# Searching crystals of space group P3m1 for a target lattice parameter a

There are 10 crystals of space group P3m1 to choose from. We want one with a lattice parameter a of 4.5625 Å, give or take 0.0400 Å. We calculate one candidate at a time with revPBE+D3 in SIESTA. Below is the known mean atomic mass for each candidate.

| candidate | mean atomic mass (u) |
|---|---|
| MgZnO2 | 30.42 |
| Zn3TeSeS | 72.46 |
| Al2InAs3 | 65.59 |
| CaZnO2 | 34.36 |
| MgHg2Te2Se | 126.61 |
| MgCd2Te2Se | 97.22 |
| Cd2AsI | 106.66 |
| Al2InBi3 | 132.62 |
| MgZn2Te2Se | 81.54 |
| ZnCdO2 | 52.45 |

Among crystals of space group P3m1, a higher mean atomic mass mostly goes with a larger lattice parameter a. This is known from earlier results. It guided my choice. Our first candidate is MgZn2Te2Se, with a calculated lattice parameter a of 4.3155 Å. The result is below the target. The next candidate should have a higher mean atomic mass. We choose MgCd2Te2Se, at 97.22 u. It gives 4.5039 Å. A straight line through the last two results puts the target at a mean atomic mass of about 102.10 u. Of the crystals left, Cd2AsI comes closest, at 106.66 u. It gives 4.5041 Å. This is too low. So we pick a crystal with a higher mean atomic mass: MgHg2Te2Se, with 126.61 u. It gives 4.5428 Å. This is within the tolerance. So this crystal is the one, found after four runs.